Using MACE-MPA-0+D3(BJ) in MACE, we calculate the bulk modulus of 10 crystals that contain phosphorus one at a time until one reaches 92.16 GPa, within 3.00 GPa. Earlier calculations give the mean nearest-neighbour distance of each candidate, as listed in the following table.

```
candidate      structure  mean nearest-neighbour distance (Å)
Al4GaIn5P10           Pm                                2.415
BaYbPI               R3m                                3.072
Ga5InAs5P             Cm                                2.445
NbP               I4_1md                                2.494
Al4As3P            P-43m                                2.403
Zn3In3As2PTe3         Cm                                2.503
B2PN               P-6m2                                1.654
In2AsP               R3m                                2.580
In4As3P            P-43m                                2.602
Ga2BP3              Imm2                                2.111
```

Within crystals that contain phosphorus, earlier results link a larger mean nearest-neighbour distance to a lower bulk modulus in most cases, which offers a guide for the search. The search starts with BaYbPI, whose bulk modulus is found to be 39.42 GPa. This is too low, so a crystal with a smaller mean nearest-neighbour distance is chosen next: In4As3P, with a mean nearest-neighbour distance of 2.602 Å. It gives 61.80 GPa. Drawing a straight line through the two most recent results, the target corresponds to a mean nearest-neighbour distance of roughly 1.964 Å. Of the candidates left, Ga2BP3 (2.111 Å) is nearest, and its result is 89.95 GPa. Since this result falls within the tolerance, this is the crystal that was sought, found after three runs.